## Searching crystals that contain tin for a target volume per atom

We calculate the volume per atom of 9 crystals that contain tin with PBE+D3(BJ) in VASP, one candidate at a time, until one comes within 0.200 Å³ of 21.003 Å³. We already have the mean atomic mass of all candidates. Here it is:

\begin{tabular}{lrr}
\hline
candidate & structure & mean atomic mass (u) \\
\hline
Zr4HfSn3S16 & C2/m & 58.85 \\
SnO2 & CdI2 type & 50.24 \\
NbSn3SeS7 & P3m1 & 62.70 \\
TaSn2S6 & P-3m1 & 67.86 \\
Ti2Sn3Se10 & C2/m & 82.77 \\
Sn3Se2S4 & Cm & 71.37 \\
Sn2Se3S & P2/m & 84.40 \\
GeSn2Pb3P6 & P31m & 93.12 \\
VSnSe2S2 & P3m1 & 65.29 \\
\hline
\end{tabular}

Previous results for crystals that contain tin show volume per atom mostly increasing with mean atomic mass, so the candidates are chosen with that in mind. We start with Sn2Se3S, which gives 24.843 Å³. We need to come down, so we try TaSn2S6, whose mean atomic mass of 67.86 u is lower. The calculation gives 21.143 Å³. The result lies within the tolerance, which makes this crystal the answer.